The question is at which share of Ge replaced by Hf the lattice parameter c of Si3Ge3N8 (Imm2) reaches 8.2819 Å, within 0.0300 Å. Calculations with PET-OMat-S in UPET 0.3.1 answer it. Runs are available only at the following settings: 0, 33.3, 66.7 and 100 %.

The search starts at 100 %. The value there is 8.9038 Å. The opening run used the extreme setting at one end. Its value lay above the target. The remaining candidates all lie on one side of it. Of these, 66.7 % comes next. It yields 8.2901 Å. The result matches the target of 8.2819 Å within the tolerance. The search stops after two runs.